**Which thickness of a film with (11-20) faces gives the wanted minimum direct gap for MgZn2O3 (P3m1)**

This search looks for the thickness of a film with (11-20) faces that gives MgZn2O3 (P3m1) a minimum direct gap of 1.815 eV. The tolerance is 0.020 eV. Each run uses PBE+D3(BJ) in CP2K 2026.2. All structures had first been relaxed with PBE. The search is limited to 4.9, 6.5, 8.2 and 9.8 Å. Runs cannot be made at any other setting.

At 9.8 Å, the first calculation gives 1.588 eV.

No setting lies past the one used first. That first value was too low. The search can therefore move in one direction only. It moves to 8.2 Å, which gives 1.674 eV.

The value moved toward the target but stopped short. So the next run goes further, to 4.9 Å. The result is 1.947 eV.

The target lies between the results at 4.9 Å and 8.2 Å. The next run is at 6.5 Å, between them. It gives 1.804 eV.

This is within the tolerance. The search ends.

All runs are collected below. The order is the order of calculation.

| thickness (Å) | minimum direct gap (eV) |
|---|---|
| 9.8 | 1.588 |
| 8.2 | 1.674 |
| 4.9 | 1.947 |
| 6.5 | 1.804 |